Task: among 14 crystals that contain indium, find one whose Debye temperature is 614.70 K, within 20.00 K. The Debye temperature comes from r2SCAN calculations in the unnamed code, done one at a time.

The mean nearest-neighbour distance of each candidate is known from earlier calculations:

| candidate | structure | mean nearest-neighbour distance (Å) |
|---|---|---|
| In3AsP2 | I-4m2 | 2.5773 |
| InFeCo2 | Heusler | 2.5721 |
| InAu7O4 | C2/m | 2.0698 |
| AlIn2Sb3 | C222_1 | 2.7326 |
| InAg2Au | P-6m2 | 2.8976 |
| Li2In2SeS3 | C2 | 2.4633 |
| In2Ru | P4/mmm | 2.7393 |
| GaIn5N6 | P31m | 2.0702 |
| Y3Sc2InN6 | P3m1 | 2.3432 |
| GaInN2 | P-4m2 | 2.0170 |
| Sc2AlInN4 | Pmmm | 2.1592 |
| MgIn4CdO8 | F-43m | 2.1325 |
| AlInAs2 | P-4m2 | 2.5143 |
| AlInO3 | cubic perovskite | 1.9846 |

The search relies on a trend seen in earlier results for crystals that contain indium. Those with a larger mean nearest-neighbour distance mostly have a lower Debye temperature.

The first calculation, for In2Ru, gives 318.02 K. The result is below the target. A crystal with a smaller mean nearest-neighbour distance is next, Y3Sc2InN6 at 2.3432 Å, and it gives 633.29 K. That matches the target of 614.70 K, so this is the crystal sought. The search stops here.